**Worked problem: a target density among crystals that contain molybdenum**

Sought is a crystal among 12 crystals that contain molybdenum whose density lies within 0.100 g/cm³ of 7.762 g/cm³. Calculations use r2SCAN in the unnamed code, one candidate after another. Known in advance is the mean atomic mass of every candidate:

```json
[
  {"candidate": "Ti2NbRu4Mo", "structure": "Pmmm", "mean atomic mass (u)": 86.11},
  {"candidate": "VMoN2", "structure": "P312", "mean atomic mass (u)": 43.73},
  {"candidate": "Ti3Ni2Mo", "structure": "P4/mmm", "mean atomic mass (u)": 59.49},
  {"candidate": "Mo3P", "structure": "I-42m", "mean atomic mass (u)": 79.71},
  {"candidate": "CuPtMo2", "structure": "Pmm2", "mean atomic mass (u)": 112.63},
  {"candidate": "Nb2Co3Mo", "structure": "R-3m", "mean atomic mass (u)": 76.43},
  {"candidate": "NbAlMo2", "structure": "P4/mmm", "mean atomic mass (u)": 77.95},
  {"candidate": "CrMoP2", "structure": "P-3m1", "mean atomic mass (u)": 52.47},
  {"candidate": "RuMoSi4", "structure": "P4/mmm", "mean atomic mass (u)": 51.56},
  {"candidate": "NbMo", "structure": "Cmme", "mean atomic mass (u)": 94.43},
  {"candidate": "TiMo3N2", "structure": "Imm2", "mean atomic mass (u)": 60.62},
  {"candidate": "TiMo5", "structure": "P4/mmm", "mean atomic mass (u)": 87.94}
]
```

Earlier results for crystals that contain molybdenum show that those with a higher mean atomic mass mostly have a higher density. This guides the choice of the next candidate.

The first candidate is Ti2NbRu4Mo, with a density of 9.682 g/cm³. The result lies above the target, so TiMo3N2, whose mean atomic mass is lower at 60.62 u, is tried. It gives 8.476 g/cm³. From the last two results, a linear estimate points to a mean atomic mass of about 45.53 u. Of the remaining crystals, VMoN2, at 43.73 u, is nearest. It gives 7.815 g/cm³. This is the crystal that was looked for, so the search ends here.